Which biaxial strain in its plane brings the minimum direct gap of HgSbSeS2 (single layer) to 0.982 eV, within 0.006 eV? Calculations with LDA, carried out in FLEUR MaX-R8.1, settle this. A separate relaxation with PBEsol supplied the crystal structures. Runs are possible at 0, +0.8, +1.6 and +3.2 % and at no other setting.

A first calculation at 0 % gives 0.966 eV. With the first run at the edge of the range and its value too low, one side of the range is closed. The next run is at +0.8 %. Its value is 0.982 eV. The tolerance is satisfied. The search therefore ends.